## Effect of biaxial strain in its plane on the electron affinity of Bi2S3 (single layer)

Sought here is the biaxial strain in its plane at which Bi2S3 (single layer) attains an electron affinity of 4.419 eV, within 0.020 eV, as calculated with HSE06 in VASP. All calculations use structures relaxed beforehand with r2SCAN. For this search, the permitted settings are -2, -1, 0, +1 and +2 % and no others.

With the first setting, 0 %, the value is 4.226 eV.

The result falls short of the target. To find which way to move, a second run is made at +2 %, with 4.433 eV. That is close enough to 4.419 eV, so the search stops after two runs.